This entry records a search for the biaxial strain in the (001) plane that brings the density of Ti4TaW3C4 (Cm) to 10.283 g/cm³, with a tolerance of 0.020 g/cm³. Each run uses r2SCAN in VASP 6.6.1. Results can only be obtained for 0, +1, +2 and +3 %.

Starting at 0 %, the result is 10.496 g/cm³. At this stage the result is too high. It is known that stretching a crystal usually lowers its density, so the search moved to +2 %, which gave 10.294 g/cm³. That is close enough to the target of 10.283 g/cm³, and the search stops after two runs.